This search looks for the biaxial strain in the (0001) plane at which W2Mo2Se7S (P3m1) has a minimum direct gap of 0.622 eV, within 0.010 eV. Each run uses GLLB-SC in GPAW. The structures used here come from an earlier relaxation with r2SCAN+rVV10. Runs are available only at 0, +0.5, +1 and +1.5 %.

Starting at 0 %, the calculation gives 0.876 eV. The starting setting was the most extreme one available. Its value exceeded the target. Settings on the far side do not exist, so the search moved the other way. With +1 %, the value is 0.705 eV. A straight line through the last two runs reaches the target at about +1.49 %. The nearest available setting is +1.5 %. It gives 0.626 eV. No further runs are needed. The tolerance is met.

Below is a table of all runs from this description, listed in order of execution.

| strain (%) | minimum direct gap (eV) |
|---|---|
| 0 | 0.876 |
| 1 | 0.705 |
| 1.5 | 0.626 |